We search 12 films that contain molybdenum for a surface energy of 2.45 J/m², within 0.04 J/m², running PBEsol in VASP 6.6.1 on a single candidate at each step. The following table lists the mean nearest-neighbour distance for each candidate, taken from earlier calculations.

| candidate | crystal structure | film | mean nearest-neighbour distance (Å) |
|---|---|---|---|
| Ti2Mo2CN(100) | Imm2 | 6.3 Å | 2.0144 |
| Nb2Mo3(100) | C2/m | 19.4 Å | 2.6555 |
| Ta2CoMo(110) | Heusler | 4.4 Å | 2.4951 |
| WMo3(110) | P4/mmm | 6.7 Å | 2.6518 |
| ZrAlMoN3(110) | I4mm | 8.6 Å | 2.0351 |
| HfMoP(10-10) | P-62m | 11.9 Å | 2.5351 |
| W2MoSi6(100) | C2/m | 7.8 Å | 2.5352 |
| TaMoN2(10-10) | P-3m1 | 9.9 Å | 2.1304 |
| Mo2N(10-11) | R-3m | 4.9 Å | 2.0483 |
| W3Mo2Si10(010) | Fmmm | 7.8 Å | 2.5321 |
| NbMo2(100) | Fmmm | 6.3 Å | 2.5909 |
| Fe3Mo(0001) | P6_3/mmc | 8.1 Å | 2.4431 |

For films that contain molybdenum, earlier results indicate that the mean nearest-neighbour distance and the surface energy mostly rise together. The search therefore picks candidates by their mean nearest-neighbour distance.

First, we calculate ZrAlMoN3(110) and obtain 1.21 J/m².

This is too low, so the next candidate has a larger mean nearest-neighbour distance: NbMo2(100), at 2.5909 Å. It gives 3.53 J/m².

The result lies above the target. We move to a smaller mean nearest-neighbour distance and take Mo2N(10-11) (2.0483 Å), which yields 2.42 J/m².

This meets the target of 2.45 J/m², and the search stops after three runs.